# Finding the pressure at which Sc2AlInN4 (Imma) reaches a target volume per atom

We want a volume per atom of 10.493 Å³ for Sc2AlInN4 (Imma), within 0.020 Å³. The setting to change is the pressure. All runs are PBEsol calculations in VASP. We can only run the calculation at 0, 3, 6 and 9 GPa. No other settings are available.

We start at 6 GPa. The result is 10.629 Å³.
With the value too high, and knowing that pressure lowers the volume per atom, we choose 9 GPa. This run gives 10.498 Å³.
That is within the tolerance, so the search stops here.